At which biaxial strain in the (0001) plane does the volume per atom of InCuO2 (P6_3/mmc) reach 13.000 Å³, to within 0.040 Å³? Calculations with r2SCAN+rVV10 in the unnamed plane-wave code answer this. The available settings are -3.6, -2.4, -1.2 and 0 %, and no others.

At 0 %, the first calculation gives 13.537 Å³. So far the result is too high. It is known that stretching a crystal usually gives it more volume. The search therefore moves to -1.2 %, which gives 13.315 Å³.

A straight line through the two latest points meets the target at roughly -2.9 %. Next is -2.4 %, the nearest available, giving 13.092 Å³. That moved towards the target without reaching it, so the next run goes further, to -3.6 %. It gives 12.868 Å³. No setting meets the tolerance. The target of 13.000 Å³ lies between the results for -3.6 % and -2.4 %, which are neighbouring settings, but neither is close enough. The nearer is -2.4 %, at 13.092 Å³. A straight line between the two results reaches 13.000 Å³ at about -2.9 %.

Summary of every run, earliest first.

```
strain (%)	volume per atom (Å³)
0	13.537
-1.2	13.315
-2.4	13.092
-3.6	12.868
```